This search asks which of 9 crystals that contain magnesium reaches a volume per atom of 25.412 Å³, with a tolerance of 0.700 Å³. The calculations use r2SCAN in VASP and treat the candidates one by one.

We already know the mean atomic mass for all candidates, and it is listed below.

| candidate | structure | mean atomic mass (u) |
|---|---|---|
| MgZn2S3 | R3m | 41.9 |
| MgTiIn2O6 | P4/mmm | 39.8 |
| CaMgSnPBr3 | Pmmm | 64.8 |
| MgHf2ZnO6 | R3 | 54.3 |
| Mg3Ti2ZnSi2O12 | P1 | 24.1 |
| MgTiN2 | P3m1 | 25.0 |
| Mg2Pb | CdI2 type | 85.3 |
| MgCu2Te2 | P-4m2 | 81.3 |
| Mg4As2Te | P-6m2 | 53.5 |

We can let earlier results guide the search. Among crystals that contain magnesium, those with a higher mean atomic mass have mostly also shown a larger volume per atom. For MgTiIn2O6, the first candidate, the result is 11.371 Å³. Since the result is too low, the next candidate should have a higher mean atomic mass. MgCu2Te2, at 81.3 u, gives 23.861 Å³. The result is too low. Following our rule, we turn to Mg2Pb, which has a higher mean atomic mass of 85.3 u, and obtain 25.168 Å³. Since this result falls within the tolerance, we have found the crystal that matches 25.412 Å³, after three runs.